### Selection from crystals that contain nickel by longitudinal speed of sound

This search looked among 9 crystals that contain nickel for one with a longitudinal speed of sound of 5.97 km/s, within 0.03 km/s, calculating one candidate after another with PBEsol in the unnamed code. For all candidates the mean atomic mass was known in advance:

| candidate | structure | mean atomic mass (u) |
|---|---|---|
| AlCoNiIr | Pmmm | 84.21 |
| ScNiSb | half-Heusler | 75.14 |
| Ta2Al3Ni | R-3m | 83.59 |
| Ti6AlNi | Pm-3 | 46.61 |
| Co3Ni2Pt | I4_1/amd | 81.54 |
| In2Ni3Sn | P-6m2 | 87.40 |
| Fe5Ni4Pt | P4/mmm | 70.91 |
| Al4NiPtIrRu | Pmmm | 81.87 |
| Ti2Al9Ni2Cu2 | P3m1 | 38.87 |

The candidates were ordered using earlier results for crystals that contain nickel: in those, a higher mean atomic mass mostly meant a lower longitudinal speed of sound.

First, In2Ni3Sn was calculated: 4.84 km/s. Too low, so the search moved to a lower mean atomic mass, choosing Ti6AlNi at 46.61 u. It gave 5.95 km/s. The crystal sought had been found, after two runs.